Tuning the surface energy of WSiGe (I4mm) by thickness of a film with (110) faces

The task is to locate the thickness of a film with (110) faces for which the surface energy of WSiGe (I4mm) equals 1.82 J/m², with a tolerance of 0.01 J/m². All runs use PET-MAD-S 1.6 in UPET. Runs can be carried out at 4.6, 7, 9.3 and 11.6 Å, and at no other settings.

For the first run, at 9.3 Å, the value obtained is 1.77 J/m². Because the value falls short of the target and one run gives no direction, the next calculation is made at 7 Å, with the result 1.82 J/m². Since the target of 1.82 J/m² is met within the tolerance, the search stops here.